Finding the pressure at which MoSnO4F2 (Pmmm) reaches a target mean nearest-neighbour distance

Here the pressure is varied until the mean nearest-neighbour distance of MoSnO4F2 (Pmmm) comes to 1.894 Å, allowing 0.001 Å either way. Each run is a WC calculation in SIESTA 5.4.2. Only the following settings can be run: 0, 2, 4 and 6 GPa.

At 0 GPa the result is 1.914 Å.
So far the result is too high, and because pressure usually brings the atoms closer together, the search moves to 2 GPa. That run gives 1.907 Å.
The linear estimate from the last two runs is about 5.7 GPa. The nearest setting I can use is 6 GPa, and it gives 1.894 Å.
That falls within the tolerance around the target, which ends the search.